We want to find the share of Se replaced by S at which MgCd4HgSe6 (Cm) has a density of 5.5 g/cm³, give or take 0.1 g/cm³. The runs use r2SCAN in VASP. Keep in mind that calculations can be run only at 0, 33.3, 50, 83.3 and 100 %, so the answer has to be one of these settings.

At 83.3 %, the first calculation gives 4.9 g/cm³.

The result lies below the target, but a single run says nothing about the direction. A second run at 33.3 % gives 5.3 g/cm³.

A linear estimate from the last two runs puts the target near 8 %. We run at 0 %, the closest setting available, and get 5.6 g/cm³.

That is close enough to the target of 5.5 g/cm³, and the search stops after three runs.

All runs from this section are summarised below, listed in the order in which they were done.

```
share replaced (%)	density (g/cm³)
83.3	4.9
33.3	5.3
0	5.6
```